Here we search among 10 crystals that contain magnesium for a crystal with a minimum direct gap of 3.036 eV, give or take 0.100 eV. Each candidate is calculated separately with r2SCAN in the unnamed plane-wave code. Before we start, it helps to look at what earlier calculations tell us. The following table gives the volume per atom for each candidate.

| candidate | volume per atom (Å³) |
|---|---|
| NaMgBi (P4/nmm) | 28.896 |
| MgZn3S4 (R-3m) | 16.566 |
| MgZn2S3 (Pmm2) | 20.576 |
| MgZn3Pb2Se6 (P31m) | 27.965 |
| MgZn2Te2Se (Cm) | 28.056 |
| Mg3ZnO4 (Cmmm) | 9.400 |
| Mg2HfGeO6 (R3) | 10.517 |
| MgZn3O4 (R3m) | 11.802 |
| MgCdO2 (R-3m) | 11.175 |
| Mg2InAgS4 (I-42m) | 23.608 |

To choose among the candidates, we rely on earlier results for crystals that contain magnesium. In those, a larger volume per atom has mostly been accompanied by a smaller minimum direct gap. For MgZn2Te2Se, the first candidate, the result is 1.470 eV. This is too low, so we next try a crystal with a smaller volume per atom: MgZn2S3, whose volume per atom is 20.576 Å³. It gives 3.002 eV. With this result we have found the crystal we were after, and no further calculations are needed. In total, the search for 3.036 eV took two runs.